# A target substitution energy among chlorine-doped crystals

We search 10 chlorine-doped crystals for a substitution energy of 4.005 eV, within 0.200 eV. Candidates are calculated one by one with SevenNet-l3i5 in SevenNet 0.13.0. Earlier calculations give the distance to the site's neighbours of each candidate:

\begin{tabular}{lrrr}
\hline
candidate & crystal structure & defect & mean distance to neighbours (Å) \\
\hline
SnSiO4 & Cmmm & Cl-doped, cell of 24 atoms & 2.172 \\
K2TaSbO6 & Fm-3m & Cl-doped, cell of 40 atoms & 2.313 \\
LiGaS2 & P-3m1 & Cl-doped, cell of 36 atoms & 2.707 \\
AlAgO2 & P6\_3/mmc & Cl-doped, cell of 32 atoms & 2.339 \\
La6In2CO & P4/mmm & Cl-doped, cell of 40 atoms & 2.864 \\
Cd2HgSe3 & I-4m2 & Cl-doped, cell of 30 atoms & 2.848 \\
Zr3CN2 & I4/mmm & Cl-doped, cell of 30 atoms & 2.535 \\
SrTiO3 & cubic perovskite & Cl-doped, cell of 40 atoms & 2.270 \\
Mg3CdO4 & P4/mmm & Cl-doped, −1\% biaxial strain in the (001) plane, cell of 32 atoms & 2.491 \\
MgZn3O4 & P3m1 & Cl-doped, cell of 32 atoms & 2.405 \\
\hline
\end{tabular}

Earlier results on chlorine-doped crystals show distance to the site's neighbours and substitution energy moving in opposite directions in most cases. So a larger distance to the site's neighbours points to a lower substitution energy. We start with Cl-doped SnSiO4, which gives 4.973 eV. This lies above the target. We move to a larger distance to the site's neighbours and pick Cl-doped K2TaSbO6 (2.313 Å). It gives 3.900 eV. The target was 4.005 eV, and this crystal meets it. We stop after two runs.